Sought: one of 12 crystals of space group P-4m2 with a maximum zone-centre phonon frequency without LO shift of 114.54 cm⁻¹, within 10.00 cm⁻¹. Candidates are calculated one at a time with PET-MAD-S 1.6 in UPET.

Earlier calculations give the bulk modulus for each candidate, as follows.

```
candidate   bulk modulus (GPa)
HfSnC2                     144
MgCu2Se2                    65
ZnPbP2                      64
Cs2AgBiSb2                  18
GaInSb2                     44
Al3Ga3Cu2                   89
ZnCdTe2                     42
Cd2SeS                      54
Ba2CdSe2F2                  46
SiGe2Pb                     58
CsZrCuN2                    75
RbYCdN2                     42
```

The choice is guided by earlier results for crystals of space group P-4m2: a higher bulk modulus usually comes with a higher maximum zone-centre phonon frequency without LO shift.

Starting with RbYCdN2 gives a maximum zone-centre phonon frequency without LO shift of 409.06 cm⁻¹. This is too high, so the next candidate has a lower bulk modulus: Cs2AgBiSb2, with 18 GPa. It gives 118.49 cm⁻¹. This meets the target within the tolerance, so the search ends here with this crystal.